We are looking for a crystal among 11 crystals that contain yttrium whose maximum zone-centre phonon frequency without LO shift is 695 cm⁻¹, to within 20 cm⁻¹. Each candidate is calculated with PET-MAD-S 1.6 in UPET, one after the other. We start from the volume per atom of each candidate, which earlier calculations provide:

```
candidate,structure,volume per atom (Å³)
Y4Al4SiGe3,Amm2,20.139
YGaH2S2,Pmm2,13.797
YScAlN3,P3m1,11.364
Y2BiP3,P-6m2,24.219
Y4N3F3,C2,15.870
Y2ScNb,Pmm2,25.978
Y6ScInN8,P2/m,14.031
YInN2,R-3m,13.494
YSc2AlN4,I4/mmm,11.596
YZnAgP2,P3m1,19.383
LaYCuS4,I4mm,20.305
```

Within crystals that contain yttrium, earlier results link a larger volume per atom to a lower maximum zone-centre phonon frequency without LO shift in most cases. This relation shapes the choice of candidates.

We started with Y2ScNb, which gives 205 cm⁻¹. Since the value is too low, we picked YZnAgP2, which has a smaller volume per atom of 19.383 Å³. The result is 306 cm⁻¹. That is too low, so the next candidate should have a smaller volume per atom. We chose YInN2, whose volume per atom is 13.494 Å³, and it gives 570 cm⁻¹. This falls short of the target. A candidate with a smaller volume per atom is needed, and YScAlN3, with a volume per atom of 11.364 Å³, gives 706 cm⁻¹. This crystal meets the target within the tolerance, so no further candidates were needed after four runs.